Among 14 crystals that contain yttrium, which one reaches a band gap of 2.160 eV within 0.090 eV? The band gap is calculated for a single candidate at a time, using PBE+D3(BJ) in VASP 6.6.1. Before starting, we gather the formation energies of the candidates from earlier calculations, as shown in the table below.

```
candidate         formation energy (eV/atom)
Y2Bi2AsCl (P3m1)                     -0.7264
Y2TeSeO (R3m)                        -2.2386
YInTe2Cl2 (Pc)                       -1.2643
YInCl2 (R3m)                         -1.1883
LaY3I4O4 (I4mm)                      -2.9649
NaYI2F2 (R3m)                        -2.4881
Y2BBr2N (Cm)                         -1.4970
YCI (C2/m)                           -1.0862
YZrCl2 (R3m)                         -1.4251
KYTaInO6 (P4mm)                      -2.5594
KYI2F2 (R3m)                         -2.5356
LiYI2F2 (R3m)                        -2.5058
YAgTeSe (R3m)                        -1.0124
KYTaBiO6 (P4mm)                      -2.4331
```

Previous results for crystals that contain yttrium point to a simple trend, in which those with a higher formation energy mostly have a smaller band gap. The choice of candidates follows this trend.

KYI2F2 goes first, with a band gap of 0.448 eV.

To bring the result up, we choose LaY3I4O4, whose formation energy is lower at -2.9649 eV/atom. The calculation gives 3.401 eV.

A linear estimate from the last two results places the target near a formation energy of -2.7845 eV/atom. The closest remaining candidate is KYTaInO6, at -2.5594 eV/atom, which gives 2.150 eV.

With this result inside the tolerance, the search has found its crystal after three runs.